The pressure at which the band gap of WSe2 (P6_3/mmc) reaches 0.850 eV, within 0.010 eV, is determined from r2SCAN calculations performed with GPAW. The geometries used here were obtained from an earlier relaxation with PBE+D3(BJ). The search was confined to the discrete settings 0, 1.5, 3 and 6 GPa.

An initial run at 0 GPa yields 0.984 eV. The value from the first run at an extreme setting was found to be too high, which left settings on one side only. 3 GPa was taken next and gave 0.820 eV.

Since the target lies between the results at 0 GPa and 3 GPa, a run at 1.5 GPa is performed next, yielding 0.893 eV. No setting meets the tolerance. The neighbouring settings 1.5 GPa and 3 GPa give results either side of the target of 0.850 eV, but neither lies close enough. The nearer is 3 GPa, with 0.820 eV, and a straight line between the two results reaches 0.850 eV at about 2.4 GPa.